For AlSb (zinc blende), the volume per atom should come to 29.51 Å³, within 0.04 Å³. Calculations with PBE+D3 in VASP determine the strain along [110] under uniaxial stress needed. Calculations are available only at the following settings: -3, -1.5, 0, +1.5 and +3 %.

A first calculation at 0 % yields 29.73 Å³. So far the result is too high. It is known that stretching a crystal usually gives it more volume. The search therefore continues with −1.5 % and obtains 29.51 Å³. The search is complete, since the result now meets the target of 29.51 Å³ within the tolerance. It used two runs.